The biaxial strain in the (001) plane is sought at which the volume per atom of Al2GaInN4 (P-42m) comes to 11.77 Å³, within 0.01 Å³. The volume per atom is calculated with r2SCAN+D3(BJ) in GPAW 26.7.0. Given: calculations can be carried out at -0.5, 0, +0.5 and +1 % and at no intermediate or further setting.

Starting at 0 %: 11.80 Å³. It is known that stretching a crystal usually gives it more volume. With the value too high, the search moves to −0.5 %, which gives 11.75 Å³. No setting meets the target. The neighbouring settings −0.5 % and 0 % give results on either side of 11.77 Å³, but neither lies within the tolerance. The closer is −0.5 %, with 11.75 Å³. Linear interpolation between the two results reaches the target at about −0.30 %.